Which thickness of a film with (101) faces gives ZnGa2S4 (I-42m) the right mean nearest-neighbour distance

The question here is at which thickness of a film with (101) faces the mean nearest-neighbour distance of ZnGa2S4 (I-42m) reaches 2.2437 Å, within 0.0040 Å. We'll answer it with PBEsol calculations in the unnamed code. We can only run it at 4.6, 9.3, 13.9 and 18.6 Å, so those are the settings to pick from.

First try: 18.6 Å, which gives 2.2584 Å.

Too high on the first try, and that was at the end of the range, so there is nothing further in that direction. We go to 13.9 Å, which comes out at 2.2460 Å. So we're within the tolerance, and that ends the search.